We want to find the biaxial strain in the (0001) plane at which SrCa2As2 (P-3m1) has a mean nearest-neighbour distance of 2.967 Å, give or take 0.004 Å. To find it, we run optB88-vdW calculations in CP2K. The available settings are limited to -2.4, -1.2, 0, +1.2 and +2.4 %.

The first calculation is done at 0 %. It comes out at 2.990 Å. Our current value is too high, and stretching a crystal usually moves its atoms apart. The search therefore moves to -1.2 %, which gives 2.969 Å. The result is close enough to the target, so we are done after two runs.